For Ba3HfTi2O9 (Amm2), we look for the strain along [001] under uniaxial stress that brings the volume per atom to 13.811 Å³, within 0.020 Å³. Each setting is calculated with r2SCAN, using VASP. The calculations are limited to -2.4, -1.2, 0, +1.2 and +2.4 %, and no other settings are possible.

A first calculation at 0 % gives 13.579 Å³.

So far the result is too low. From physics we know that stretching a crystal usually gives it more volume. Following that, the next run is at +1.2 %, which gives 13.688 Å³.

Drawing a straight line through the last two points puts the target near +2.6 %. We run at +2.4 %, the closest setting, and get 13.799 Å³.

The result falls within the tolerance. No further runs are needed.